Which of the crystals that contain scandium has the wanted density

The task is to find, among 12 crystals that contain scandium, one whose density is 18.105 g/cm³ to within 0.400 g/cm³. Each candidate is calculated separately with MACE-MPA-0 in MACE. We already know the mean atomic mass of each candidate. The values are these:

| candidate | mean atomic mass (u) |
|---|---|
| ScGa3In4N8 (Pm) | 52 |
| ScTaPb2O6 (P4/mmm) | 74 |
| ScAl3In2N6 (P31m) | 37 |
| ScHf4N5 (I4/m) | 83 |
| ScTaIr6B (F-43m) | 154 |
| Lu2ScAlO6 (I4/m) | 52 |
| LaSc6AlN8 (Pmm2) | 34 |
| Sc3InN4 (Pmmm) | 38 |
| ScMnAu4 (C2/m) | 148 |
| ScAlGaInS6 (R3) | 45 |
| Sc2InN3 (Immm) | 41 |
| ScIn2N3 (Cmc2_1) | 53 |

For crystals that contain scandium, earlier results show that mean atomic mass and density mostly rise together: a higher mean atomic mass usually means a higher density. The choice follows from this. First, ScGa3In4N8 is calculated. The result is 6.022 g/cm³. This is too low, so the next candidate should have a higher mean atomic mass: ScMnAu4, with 148 u. It gives 13.597 g/cm³. The result is below the target. We therefore turn to a crystal with a higher mean atomic mass, namely ScTaIr6B (154 u), and obtain 17.873 g/cm³. Since this result lies within the tolerance, this crystal is the one sought.